I looked for a crystal among 11 crystals that contain magnesium whose maximum zone-centre phonon frequency without LO shift is 206.05 cm⁻¹ to within 10.00 cm⁻¹, computing one at a time with PBE+D3(BJ) in Quantum ESPRESSO 7.5.

Earlier calculations give the mean nearest-neighbour distance of each candidate:

| candidate | structure | mean nearest-neighbour distance (Å) |
|---|---|---|
| Mg2IBr3 | P3m1 | 2.72 |
| Mg2SbI | R3m | 2.76 |
| MgSnS2 | I4mm | 2.51 |
| MgAl2Se2S2 | R-3m | 2.30 |
| Mg2Pb | antifluorite | 2.94 |
| RbMg2AsSe | I-4m2 | 2.67 |
| MgO | wurtzite | 1.97 |
| MgSn3O4 | Amm2 | 2.11 |
| MgS | rock salt | 2.58 |
| Mg2AsI | R3m | 2.60 |
| Mg2ZnCl6 | C2/m | 2.48 |

Among crystals that contain magnesium, those with a larger mean nearest-neighbour distance have mostly had a lower maximum zone-centre phonon frequency without LO shift in earlier results. That guides which candidate to try.

First up: Mg2AsI, giving 348.44 cm⁻¹. Above the target. A larger mean nearest-neighbour distance is tried with Mg2SbI (2.76 Å), which gives 299.94 cm⁻¹. Since the value is too high, the next candidate is Mg2Pb, whose mean nearest-neighbour distance is larger (2.94 Å). Result: 207.00 cm⁻¹. This crystal fits, so the search stops.